A search was made among 9 crystals that contain carbon for a refractive index of 1.685, within 0.040, with each candidate calculated in turn using r2SCAN in the unnamed code. Previously calculated values of the band gap for the candidates were as follows.

```json
[
  {"candidate": "CuCSN", "structure": "R3m", "band gap (eV)": 2.4},
  {"candidate": "Al4C3", "structure": "R-3m", "band gap (eV)": 1.7},
  {"candidate": "SiC", "structure": "P6_3mc", "band gap (eV)": 2.6},
  {"candidate": "CaZnC2O6", "structure": "R-3", "band gap (eV)": 4.8},
  {"candidate": "SiC", "structure": "zinc blende", "band gap (eV)": 1.7},
  {"candidate": "CaMgC2O6", "structure": "R-3", "band gap (eV)": 5.9},
  {"candidate": "GeC", "structure": "P6_3mc", "band gap (eV)": 2.4},
  {"candidate": "MgC2", "structure": "rutile", "band gap (eV)": 2.9},
  {"candidate": "CaCdC2O6", "structure": "R-3", "band gap (eV)": 4.3}
]
```

Earlier work on crystals that contain carbon had shown a general tendency for a larger band gap to accompany a lower refractive index, and the search followed this tendency.

The first candidate was CaMgC2O6, whose refractive index came out as 1.630. The value lay below the target, so the search moved to a smaller band gap. For CaZnC2O6, with 4.8 eV, the calculation gave 1.704. This crystal matched the target of 1.685, and the search ended after two runs.